Goal: among 12 films with (110) faces that contain copper, find one whose work function is 4.86 eV within 0.07 eV. Calculations use r2SCAN in the unnamed plane-wave code, one crystal at a time. Here is the mean nearest-neighbour distance of each candidate, taken from earlier calculations.

| candidate | crystal structure | film | mean nearest-neighbour distance (Å) |
|---|---|---|---|
| TiAlCu2(110) | Heusler | 8.4 Å | 2.554 |
| TaAlCu2(110) | P4/mmm | 6.1 Å | 2.536 |
| Hf2CuPt(110) | P4/mmm | 4.7 Å | 2.654 |
| La3InCu6Au2(110) | – | 7 Å, Au at the surface | 2.718 |
| Al2CuRu(110) | P4/mmm | 4.3 Å | 2.538 |
| AlNiCu(110) | – | 12 Å, Al at the surface | 2.428 |
| Al2Cu3Sn10(110) | – | 8 Å, Al at the surface | 2.619 |
| Cu7Ag2(110) | – | 11 Å, Ag at the surface | 2.514 |
| Al2GaNi3Cu3(110) | – | 12 Å, Ga at the surface | 2.426 |
| YCu(110) | CsCl type | 7.3 Å | 2.906 |
| Hf4ZnCuPt2(110) | – | 9 Å, Zn at the surface | 2.766 |
| CuSn4(110) | – | 8 Å, Sn at the surface | 2.614 |

Earlier results show a trend for films with (110) faces that contain copper. A larger mean nearest-neighbour distance usually comes with a smaller work function. We choose candidates with this in mind.

The search begins with CuSn4(110). The result is 4.17 eV.

The value is below the target. We move to a smaller mean nearest-neighbour distance and try AlNiCu(110) (2.428 Å), which gives 4.85 eV.

That is the crystal we were after. The search ends.